At which pressure does the volume per atom of WGeO4 (P4/mmm) come to 9.13 Å³, within 0.02 Å³? This is determined from PBEsol calculations carried out in Quantum ESPRESSO. The set of settings at which runs are possible is limited to 0, 3, 6 and 12 GPa.

The first run, at 0 GPa, gives 9.57 Å³. The current value is too high. It is known that pressure lowers the volume per atom. The search therefore moves to 3 GPa, which yields 9.45 Å³.

The straight line through the two most recent results meets the target at roughly 11.0 GPa. At 12 GPa, the nearest setting that can be used, the calculation gives 9.13 Å³. This value meets the target of 9.13 Å³ within the tolerance, and no further run is needed.